At which shear strain between [1-100] and [11-20] does the mean nearest-neighbour distance of HfSeS (P3m1) come to 2.5737 Å? The tolerance is 0.0008 Å. To answer this, I ran PBE+D3(BJ) calculations in VASP. Results can be computed for 0, +1.5, +3 and +4.5 %, but not for any other setting.

A first run is made at +3 %. It gives 2.5678 Å. The result is below the target. With only one run, the direction is not yet known. A second run at +4.5 % gives 2.5626 Å. Following a straight line through the last two points, the target lies near +1.3 %. The next run is therefore at +1.5 %. It gives 2.5732 Å. This result is within the tolerance of the target. The search ends here.

The following table gives each run in the order of calculation.

```
strain (%)  mean nearest-neighbour distance (Å)
3                                        2.5678
4.5                                      2.5626
1.5                                      2.5732
```